For Hf3N4 (Fd-3m), which share of Hf replaced by Zr gives a density of 6.68 g/cm³? A result within 0.20 g/cm³ counts. We find out with PET-MAD-S 1.6 in UPET. Pick from 0, 33.3, 66.7, 83.3 and 100 %. Those are the only settings we can run.

We start at 100 %. The result is 5.77 g/cm³. Since the first setting was at the end of the list and gave a value that is too low, the remaining settings all lie on one side. We take 83.3 %. The result is 6.58 g/cm³. The search ends here, after two runs, since this result meets the target within the tolerance.